**Crystals of space group R3: looking for a chosen band gap**

The aim is to find, among 13 crystals of space group R3, one whose band gap is 1.536 eV to within 0.200 eV. Each candidate is calculated in turn with G0W0@PBEsol, using VASP 6.6.1. All calculations start from structures relaxed with PBE.

For every candidate, the mean atomic mass is known in advance. Here they are:

| candidate | mean atomic mass (u) |
|---|---|
| Mg2ZrGeO6 | 31 |
| Sc3InO6 | 35 |
| ScAlGa2O6 | 31 |
| AlGa3O6 | 33 |
| Li2TaNbO6 | 38 |
| NaTiAgWO6 | 46 |
| NaLiTaNbS6 | 50 |
| Na2TiWO6 | 37 |
| Mg2TiGeO6 | 27 |
| Mg2HfGeO6 | 40 |
| Li2TaNbS6 | 48 |
| Ti2AlCuO6 | 28 |
| HfTiAlCuO6 | 41 |

For crystals of space group R3, earlier calculations suggest that the mean atomic mass and the band gap tend to move in opposite directions: a higher mean atomic mass mostly means a smaller band gap. That guides which candidate to try.

1. First up is Mg2ZrGeO6, with a band gap of 5.784 eV.
2. Being too high, this points towards a higher mean atomic mass. The candidate NaLiTaNbS6, with a mean atomic mass of 50 u, gives 1.586 eV.

That fits the target of 1.536 eV, so this crystal is the answer.